Search for a target effective electron mass in a set of crystals that contain gallium

The aim is to find, among 15 crystals that contain gallium, a crystal whose effective electron mass is 0.25 mₑ to within 0.02 mₑ. Candidates are calculated one after another using mBJ in VASP. The structures used here are those obtained from an earlier relaxation with PBE. For each candidate, the band gap has already been calculated. These values are as follows.

```
candidate      structure  band gap (eV)
CaYGaO4             I4mm          5.123
Al6GaBN8           P-42m          4.659
AlGa2SbP2           P3m1          0.477
Sc2AlGaN4         P4/mmm          1.501
ScGa2InO6             R3          4.476
ScAlGa2N4             Pm          3.631
AlGa2Cu3O6          C2/m          1.444
Al2GaInN4             Pm          2.527
AlGaBN3             P3m1          4.082
Zn2GaIn3O8            Cm          2.385
Al2Ga4As3P3           Cm          1.841
AlGa3In2N6            Pm          1.524
YGaO3               C2/m          4.920
GaBiO3          P6_3/mmc          2.571
GaN          zinc blende          2.702
```

Earlier results for crystals that contain gallium show that those with a larger band gap mostly also have a larger effective electron mass. This relation guides the choice of the next candidate.

Calculation begins with ScGa2InO6, which gives 0.39 mₑ. Since the value exceeds the target, the next candidate has a smaller band gap. This is ScAlGa2N4 (3.631 eV), which yields 0.29 mₑ. The result is too high, so a crystal with a smaller band gap is taken next: GaN, with a band gap of 2.702 eV. It gives 0.22 mₑ. The search is concluded without success. On the evidence so far, and following the rule that directed the search, a band gap between 2.702 eV and 3.631 eV would be required. No candidate yet untried lies in that interval. The result nearest to it was 0.22 mₑ, obtained for GaN.